The objective was a density of 9.90 g/cm³ (tolerance 0.02 g/cm³) for WSi2 (I4/mmm), adjusted through the pressure. Runs were done in the unnamed plane-wave code with r2SCAN. Runs were restricted to -2, -1, 0, 1.8, 4.2, 9, 18, 30, 45 and 60 GPa.

The first run, at -2 GPa, gave 9.82 g/cm³. Because pressure raises the density, and because the value so far was too low, the search continued with -1 GPa. This run gave 9.86 g/cm³. By linear estimate from the two latest runs, the target lay near 0.0 GPa. The next run used 0 GPa and gave 9.90 g/cm³. The result met the target of 9.90 g/cm³ within the tolerance, so no further runs were made.